# A screen of crystals of space group I2_12_12_1 for a chosen lattice parameter a

The search covers 9 crystals of space group I2_12_12_1. Target: a lattice parameter a of 5.92 Å, within 0.04 Å. Each run is one PET-OMat-S+D3(BJ) calculation in UPET 0.3.1 for one candidate.

Known in advance: the mean atomic mass of each candidate. Here it is:

| candidate | mean atomic mass (u) |
|---|---|
| ZnCdSeS | 72.2 |
| ZnGeSeC | 57.2 |
| CdAsP | 72.8 |
| AlAgSeS | 61.5 |
| InAgSeS | 83.4 |
| AlGaBiSb | 106.9 |
| InAgTeS | 95.6 |
| MgZnSeS | 50.2 |
| GaAgSeS | 72.2 |

Earlier results for crystals of space group I2_12_12_1 give a useful rule. A higher mean atomic mass mostly comes with a larger lattice parameter a. So the mean atomic mass guides the choice.

We start with ZnGeSeC. The result is 4.94 Å. Since the result is too low, we choose a crystal with a higher mean atomic mass. This is InAgTeS, at 95.6 u. Its result is 6.00 Å. The result is above the target. Next: a crystal with a lower mean atomic mass, namely CdAsP (72.8 u). Result: 4.61 Å. Below the target. Next candidate: InAgSeS, with a higher mean atomic mass of 83.4 u. Result: 5.90 Å. So this is the crystal we were looking for.